Goal: find one of 9 crystals of space group I4/mmm that contain fluorine with a band gap of 4.020 eV, within 0.100 eV. Candidates are calculated one by one with LDA in SIESTA 5.4.2.

Below is the formation energy for each candidate. These values come from earlier calculations.

| candidate | formation energy (eV/atom) |
|---|---|
| K2MgF4 | -3.506 |
| CsBrF | -2.297 |
| Ba3Y2O5F2 | -3.773 |
| Cd3Br4F2 | -1.366 |
| Ba3In2O5F2 | -2.932 |
| Mg2CdPbF8 | -3.107 |
| HfF2 | -2.553 |
| NaBrF | -2.081 |
| Ba3Sc2O5F2 | -3.885 |

Earlier results for crystals of space group I4/mmm that contain fluorine show that those with a higher formation energy mostly have a smaller band gap. This guides the choice. We start with CsBrF. It gives 2.365 eV. The result is below the target. Next is Ba3In2O5F2, whose formation energy is lower, at -2.932 eV/atom. It gives 1.880 eV. The result for Ba3In2O5F2 does not follow the rule of thumb. So formation energy does not explain everything. The search continues. Since the result is too low, we move to Ba3Y2O5F2, whose formation energy of -3.773 eV/atom is lower. Its result is 3.638 eV. Below the target, so we move to a lower formation energy. Ba3Sc2O5F2 has -3.885 eV/atom and gives 3.952 eV. This is the one that was looked for. The search stops after four runs.